The search looks among 9 crystals of space group P3m1 for one with a mean nearest-neighbour distance of 2.506 Å, within 0.009 Å. Each candidate is calculated in turn with PBE+D3(BJ) in GPAW. The mean atomic mass is already available for each candidate. It is shown in the table.

\begin{tabular}{lr}
\hline
candidate & mean atomic mass (u) \\
\hline
HfWSe3S & 105 \\
TiSnTe2S2 & 81 \\
HfMoTeSe3 & 106 \\
Zn2TeS & 73 \\
Pt3TeSe5 & 123 \\
PtAsBr & 117 \\
NbReTeS3 & 84 \\
ZnCdSeS & 72 \\
ZrW3Se5S3 & 94 \\
\hline
\end{tabular}

In crystals of space group P3m1, the mean atomic mass and the mean nearest-neighbour distance mostly rise together, as earlier results show. Those with a higher mean atomic mass thus tend to have a larger mean nearest-neighbour distance. This guided the search.

The first candidate is HfWSe3S. Its mean nearest-neighbour distance is 2.564 Å. This lies above the target. A lower mean atomic mass is needed. ZrW3Se5S3 has 94 u and gives 2.507 Å. The crystal meets the condition. The search took two runs.